# Strain along [1-100] under uniaxial stress as a means of setting the density of Ga3InSe3S (P3m1)

At which strain along [1-100] under uniaxial stress does the density of Ga3InSe3S (P3m1) attain 4.86 g/cm³, within a tolerance of 0.01 g/cm³? This question is addressed by PBE+D3(BJ) calculations in the unnamed plane-wave code. In the present work, only the settings 0, +1.5, +3 and +4.5 % were accessible to calculation.

A first calculation is made at 0 %, giving 4.97 g/cm³. The current value is too high. As stretching a crystal usually lowers its density, the appropriate next setting is +1.5 %, for which the calculation returned 4.93 g/cm³. The straight line through the preceding two runs meets the target at roughly +4.1 %. At the nearest available setting, +4.5 %, the result is 4.86 g/cm³. The value thus meets the target of 4.86 g/cm³ within the stated tolerance, and the search ends here after three runs.